Among 13 point defects in crystals that contain nitrogen, a crystal with a maximum gap near the Fermi level of 3.65 eV, within 0.10 eV, was sought. Candidates were calculated one after another using PBE in Quantum ESPRESSO. For each candidate, change in volume per atom was available from earlier calculations and is shown here.

```
candidate    crystal structure                      defect  change in volume (%)
YSc2N3                    Immm  Si-doped, cell of 30 atoms                  4.37
AlN                   P6_3/mmc  Ge-doped, cell of 32 atoms                  2.07
AlGa2In3N6                  Cm   S-doped, cell of 36 atoms                  3.73
Si5GeN8                    I-4   B-doped, cell of 28 atoms                 -2.55
Al2B3PN4                  Imm2                    16.7% Si                  4.23
Al2PN                     P3m1  Pb-doped, cell of 36 atoms                  3.34
Al5GaN6                   P3m1                     5.56% C                  1.07
Mg4ZrN4                  P-43m  Cu-doped, cell of 36 atoms                 -0.50
Sc5AlN6                   C2/m  Se-doped, cell of 24 atoms                  6.08
Mg2SiGeN4                   Pc   O-doped, cell of 32 atoms                  1.36
Na2LiC3N3O3                 Cm   P-doped, cell of 36 atoms                  5.00
ScAl2InN4                   Pm   C-doped, cell of 32 atoms                  0.94
Sc3AlN4                   R-3m  Cd-doped, cell of 32 atoms                  2.98
```

In earlier results for point defects in crystals that contain nitrogen, a smaller maximum gap near the Fermi level was mostly found where the change in volume per atom was larger. This trend guided the search. Cu-doped Mg4ZrN4 was calculated first and gave 2.22 eV. Being too low, the value called for a crystal with a smaller change in volume per atom. B-doped Si5GeN8, at -2.55 %, was chosen and gave 3.57 eV. With a result within the tolerance around the target of 3.65 eV, this crystal was taken as the match after two runs.